# Biaxial strain in the (001) plane needed for a chosen maximum atomic spin moment in TiHClO (Pmm2)

The maximum atomic spin moment of TiHClO (Pmm2) should come to 0.86 μB, give or take 0.01 μB. We vary the biaxial strain in the (001) plane and compute the maximum atomic spin moment with PBEsol in VASP 6.6.1. We can only run the calculations at -1.6, -0.8, 0, +0.8 and +1.6 %.

We start at 0 %. The result is 0.78 μB. The value is too low, but the direction is not yet known. A second run at +0.8 % gives 0.87 μB. This lies within the tolerance of the target. The search took two runs. Exactly 0.86 μB would need about +0.711 %, by interpolation between runs.